The pressure at which the mean nearest-neighbour distance of Sb2Te3 (R-3m) reaches 2.990 Å within 0.002 Å is sought. It is determined by PBE+D3(BJ) calculations with VASP. The settings available for runs are limited to 0, 1, 2 and 4 GPa.

Starting at 0 GPa, the result is 3.035 Å. It is known that pressure usually brings the atoms closer together. With the current value too high, 1 GPa was therefore chosen next, and 3.023 Å was obtained. A straight line through the last two runs reaches the target at about 3.7 GPa. The nearest available setting is 4 GPa, which gives 2.989 Å. This result lies within the tolerance of the target value, so no further runs were made.

The table below gives every run described above, in the sequence in which the runs were carried out.

```
pressure (GPa)  mean nearest-neighbour distance (Å)
0                                             3.035
1                                             3.023
4                                             2.989
```